r2SCAN calculations in VASP 6.6.1 locate the strain along [1-100] under uniaxial stress that gives Mo2SeS3 (P3m1) a minimum direct gap of 1.39 eV, within 0.01 eV. The structures are relaxed with PBE+D3(BJ) first and then used as they are. The available runs cover -1, -0.5, 0, +0.5 and +1 % and no settings in between.

We start at 0 % and obtain 1.43 eV.

That is too high, and one run does not show which way to go, so the second run uses −0.5 %. It gives 1.46 eV.

The linear estimate from the last two runs puts the target near +0.67 %. We run the closest setting, +0.5 %, and get 1.41 eV.

A straight line through the last two runs reaches the target at about +0.90 %. The nearest available setting is +1 %, which gives 1.38 eV.

This lies within the tolerance around the target of 1.39 eV, so the search stops after four runs.